### Finding the strain along [1-100] under uniaxial stress at which SiGe (wurtzite) reaches a target uniaxial stress

Using PBE in VASP, we search for the strain along [1-100] under uniaxial stress at which the uniaxial stress of SiGe (wurtzite) equals 2.924 GPa within 0.300 GPa. You can only run the calculation at the following settings: -2, -1, +1 and +2 %.

The calculation at −2 % comes out at −3.017 GPa. At this point the result is too low, and more stretching needs more tensile stress. The search therefore continues with −1 %, which yields −1.493 GPa.

Drawing a straight line through the last two results, we expect the target at about +1.9 %. We run at the closest available setting, +2 %, and get 2.850 GPa. The result is within the tolerance, and the search is finished after three runs.